**Finding the biaxial strain in the (001) plane that gives AlGa2As3 (I-4m2) a wanted volume per atom**

For AlGa2As3 (I-4m2), we look for the biaxial strain in the (001) plane that brings the volume per atom to 23.94 Å³, within 0.04 Å³. Each setting is calculated with PBE, using Quantum ESPRESSO 7.5. Only the following settings can be run: 0, +1, +2 and +3 %.

We start at 0 % and obtain 23.67 Å³.

So far the result is too low. From physics we know that stretching a crystal usually gives it more volume. Following that, the next run is at +1 %, which gives 23.93 Å³. This is within the tolerance, so the search stops here.